Goal: a maximum atomic spin moment of 2.780 μB, within 0.100 μB. Candidates: 10 films with (001) faces. Method: PBEsol in VASP 6.6.1, one candidate per run.

From earlier calculations, the density of states near the Fermi level of each candidate is known:

| candidate | crystal structure | film | DOS within 0.2 eV of the Fermi level (states/eV per atom) |
|---|---|---|---|
| LaMnSi2(001) | Cmcm | 10.0 Å | 0.6 |
| Co2Rh(001) | – | 12 Å, Co at the surface | 1.5 |
| Co3Ni2Pt(001) | I4_1/amd | 21.0 Å | 1.2 |
| MnAu2(001) | I4/mmm | 17.4 Å | 0.4 |
| CoNi2Pd(001) | – | 9 Å, Co at the surface | 1.5 |
| MnAs(001) | Pnma | 8.9 Å | 0.7 |
| GdN(001) | rock salt | 14.8 Å | 0.0 |
| Fe3Ni2(001) | – | 13 Å, Ni at the surface | 0.9 |
| Ni2Cu3(001) | C2/m | 5.3 Å | 1.1 |
| Ni3Pd2(001) | Immm | 13.3 Å | 1.7 |

We use a trend from earlier results. In films with (001) faces, the maximum atomic spin moment is mostly smaller when the density of states near the Fermi level is higher.

The search begins with CoNi2Pd(001), which gives 1.929 μB. Too low. We move to a lower density of states near the Fermi level and pick Ni2Cu3(001), whose density of states near the Fermi level is 1.1 states/eV per atom. This gives 0.320 μB. For Ni2Cu3(001), the value moved the wrong way. The density of states near the Fermi level alone does not decide the result. We continue. Since the result is too low, we choose a crystal with a lower density of states near the Fermi level. This is MnAu2(001), at 0.4 states/eV per atom. Its result is 3.909 μB. A straight line through the last two results puts the target at a density of states near the Fermi level of about 0.6 states/eV per atom. Of the remaining candidates, LaMnSi2(001) comes nearest (0.6 states/eV per atom). It gives 2.762 μB. This is the crystal we wanted. It took four runs.